**Picking a crystal by minimum direct gap among films with (110) faces**

In this exercise, the minimum direct gap of 9 films with (110) faces is calculated one at a time with PBEsol+D3(BJ) in SIESTA until one comes within 0.09 eV of 2.05 eV. The table below lists the mean nearest-neighbour distance of every candidate, taken from earlier calculations.

```
candidate     crystal structure                    film  mean nearest-neighbour distance (Å)
InSb(110)                     –  9 Å, Sb at the surface                               2.8166
HgS(110)            zinc blende                   8.3 Å                               2.4877
CaSO4(110)                F-43m                   6.0 Å                               1.6204
MgO(110)              rock salt                  10.5 Å                               2.0550
In2SbP(110)                   –   9 Å, P at the surface                               2.6442
MgZnO2(110)              P4/mmm                   8.5 Å                               2.1018
In2SbAs(110)                  –  9 Å, As at the surface                               2.7077
ZnSe(110)           zinc blende                  10.0 Å                               2.4211
ZnO(110)              rock salt                  12.1 Å                               2.0688
```

The choice is guided by earlier results for films with (110) faces, where a smaller minimum direct gap is mostly found together with a larger mean nearest-neighbour distance. The first candidate is HgS(110), with a minimum direct gap of 0.98 eV. The result is too low, so the search moves to a smaller mean nearest-neighbour distance. For MgZnO2(110), with 2.1018 Å, the value is 2.89 eV. Since the result is too high, we pick a crystal with a larger mean nearest-neighbour distance, namely ZnSe(110) (2.4211 Å), and get 2.00 eV. Since the result lies within the tolerance, the search is over and this crystal is the one sought.